# A search among crystals of two elements for a chosen minimum direct gap

Which of 12 crystals of two elements has a minimum direct gap of 3.399 eV, within 0.200 eV? To find out, the minimum direct gap is calculated with SG4 in VASP for one candidate at a time. Before the search begins, the mean atomic mass is known for all candidates. The values are listed below.

| candidate | structure | mean atomic mass (u) |
|---|---|---|
| ZnS | wurtzite | 48.7 |
| SnO2 | I4_1/amd | 50.2 |
| Si3N4 | P6_3/m | 20.0 |
| ZnTe | P6_422 | 96.5 |
| SnO2 | Pbca | 50.2 |
| AlAs | zinc blende | 51.0 |
| GaAs | zinc blende | 72.3 |
| SiO2 | I-42d | 20.0 |
| ZnTe | zinc blende | 96.5 |
| GeO2 | P3_121 | 34.9 |
| PbTe | rock salt | 167.4 |
| SnO2 | rutile | 50.2 |

Earlier results for crystals of two elements show that those with a higher mean atomic mass mostly have a smaller minimum direct gap. We use this to guide the choice among the candidates. The search opens with AlAs, which gives 1.920 eV. We are below the target, so a crystal with a lower mean atomic mass comes next. For Si3N4, with 20.0 u, the value is 4.399 eV. A linear estimate based on the last two points places the target at a mean atomic mass of roughly 32.5 u. We therefore calculate GeO2, whose mean atomic mass of 34.9 u is closest, and obtain 3.510 eV. The result agrees with the target within the tolerance, so the search ends with this crystal.